### Finding a suitable minimum direct gap among crystals of space group Pm

Which of 12 crystals of space group Pm has a minimum direct gap of 3.16 eV, to within 0.10 eV? We calculate the minimum direct gap for one candidate at a time, using PBEsol in GPAW. Before these calculations, the crystal structures were relaxed with a different method, PBE. The mean atomic mass is already known for all the candidates. It is listed below.

```
candidate,mean atomic mass (u)
GaAl3N4,25.84
ScGa2BAs4,61.86
LuYAl2O6,41.38
KNaTe2H2,53.22
Si5GeN8,23.22
Sb2As2Te5Se,111.03
CsLaAl2As2,79.27
Zn4Te2SeS,78.47
Mg2ZnCdTe4,92.10
Si3Ge3N8,29.59
RbLaAl2As2,71.36
Hf3Si3N8,52.27
```

For crystals of space group Pm, earlier results suggest that the minimum direct gap is mostly smaller where the mean atomic mass is higher. This is our guide in choosing the next candidate.

We begin with Zn4Te2SeS, which gives a minimum direct gap of 0.28 eV. We are below the target, so we go to GaAl3N4, whose mean atomic mass is lower at 25.84 u. This gives 3.37 eV. Using a linear estimate from the last two results, the target should lie at a mean atomic mass of about 29.42 u. The nearest candidate left is Si3Ge3N8, at 29.59 u, which gives 3.14 eV. This is within the tolerance, so this crystal is the one we were looking for.